Among 9 crystals of two elements, one is sought whose maximum zone-centre phonon frequency without LO shift lies within 10.0 cm⁻¹ of 311.8 cm⁻¹. Candidates are calculated one after the other, using PBEsol in VASP.

The mean atomic mass of each candidate is already known and listed below.

```
candidate	mean atomic mass (u)
ScN (P6_3/mmc)	29.5
CdO (zinc blende)	64.2
LuMg (CsCl type)	99.6
SiO2 (P6_3/mmc)	20.0
Al4Cu (I4/mmm)	34.3
Co3Cu5 (Im-3m)	61.8
Fe3Ag (Cu3Au type)	68.9
PtRu (R-3m)	148.1
CaCl2 (Pbcn)	37.0
```

Earlier results for crystals of two elements show that a higher mean atomic mass mostly goes with a lower maximum zone-centre phonon frequency without LO shift. This guides the choice of candidates. Starting with ScN gives 501.8 cm⁻¹. This is too high. A crystal with a higher mean atomic mass is next: Co3Cu5, with 61.8 u. It gives 290.0 cm⁻¹. Too low. CaCl2 is chosen next for its lower mean atomic mass of 37.0 u. The result is 252.5 cm⁻¹. CaCl2 did not behave as the rule of thumb expects. Its result went further from the target. So the mean atomic mass alone does not decide. Since the value is too low, the next candidate should have a lower mean atomic mass. That is Al4Cu, at 34.3 u, and it yields 316.8 cm⁻¹. This crystal is the match. The search took four runs.